We search 10 crystals of space group R3 for a band gap of 1.49 eV, within 0.20 eV, using PBEsol calculations in Quantum ESPRESSO, one candidate after another.

Each candidate's mean atomic mass is given below. It does not need to be calculated:

| candidate | mean atomic mass (u) |
|---|---|
| Y3GaO6 | 43 |
| ZnCuSn2O6 | 46 |
| Al4GaIn3O12 | 36 |
| Ru4GeSn3 | 104 |
| Ti2MnCoO6 | 31 |
| InCo4Ge3 | 71 |
| AlGa5P6 | 47 |
| Na3LiNb4O12 | 32 |
| Sc4AlGa3O12 | 30 |
| Co3PtSi4 | 61 |

The choice is guided by earlier results for crystals of space group R3, where a smaller band gap is mostly found together with a higher mean atomic mass.

As a first candidate, Co3PtSi4 gives 0.00 eV.

Too low. A lower mean atomic mass is needed, so Y3GaO6 (43 u) is next, giving 4.23 eV.

The last two results, joined by a straight line, point to a mean atomic mass of about 55 u. Of those left, AlGa5P6 with 47 u is nearest. It yields 1.41 eV.

The search among the candidates therefore ends with this crystal, whose result lies within the tolerance.